The aim here is to find the biaxial strain in the (001) plane at which the mean nearest-neighbour distance of Ga2AsP (P-4m2) reaches 2.4118 Å, within 0.0020 Å. Calculations with PBE in VASP 6.6.1 provide the answer. Runs are available at -1.6, -0.8, 0, +0.8 and +1.6 % and at no other settings.

The search begins at 0 %, where the result is 2.4208 Å. It is known that stretching a crystal usually moves its atoms apart. Since the value found so far is too high, the search shifts accordingly to -1.6 %, where the result is 2.4053 Å.

Fitting a straight line to the last two points puts the target near -0.93 %. At -0.8 %, the nearest setting available, the result is 2.4130 Å. With that, the target of 2.4118 Å is met within the tolerance, and three runs turned out to be enough.

Taken together, the calculations described so far appear in the following table in the order in which they were run.

```
strain (%)  mean nearest-neighbour distance (Å)
0                                        2.4208
-1.6                                     2.4053
-0.8                                     2.4130
```